The question was at which biaxial strain in its plane the electron affinity of ZrPbBr6 (single layer) reaches 4.264 eV, within 0.005 eV. We answered it with PBEsol calculations in Quantum ESPRESSO. The possible settings were -3, -1.5, 0, +1.5 and +3 %, and runs were restricted to these.

The search began at 0 %. The result was 4.210 eV. Because the value was too low and one run gave no direction, we made a second run at −3 %. It came out at 4.166 eV. From a linear estimate through the last two runs, the target lay at about +3.7 %. We ran the nearest available setting, +3 %, and got 4.267 eV. This was within the tolerance, so the search ended after three runs.

All runs described above are listed below in the order in which they were made.

```
strain (%)	electron affinity (eV)
0	4.210
-3	4.166
3	4.267
```